Looking for the biaxial strain in the (0001) plane that gives CoPdSe2 (R-3m) a strain normal to the plane of 0.692 % (within 0.100 %). Using PBE in VASP 6.6.1. The available settings are -2.4, -1.2, +1.2 and +2.4 %. Nothing in between can be run.

First run at -2.4 %: 1.346 %.

-1.2 % is next, because a crystal that is stretched in a plane usually gets thinner across it and the value so far is too high. It gives 0.649 %.

This is within the tolerance of the target. The search ends.